# Tuning the density of NbVCN (P3m1) through the biaxial strain in the (11-20) plane

To find the biaxial strain in the (11-20) plane at which NbVCN (P3m1) attains a density of 6.96 g/cm³, within 0.02 g/cm³, we performed a series of PBE calculations with Quantum ESPRESSO 7.5. Since runs are possible only at -1.5, 0, +1.5 and +3 %, the answer is restricted to these values.

At 0 %, the initial run gives 7.11 g/cm³. It is known that stretching a crystal usually lowers its density. As the current result was too high, this pointed to +3 % as the next setting, and the run there gave 6.82 g/cm³. Drawing a straight line through the last two points suggests that the target is reached at roughly +1.6 %. At the nearest available setting, +1.5 %, the calculation yields 6.97 g/cm³. This value lies within the tolerance, so the search was complete after three runs.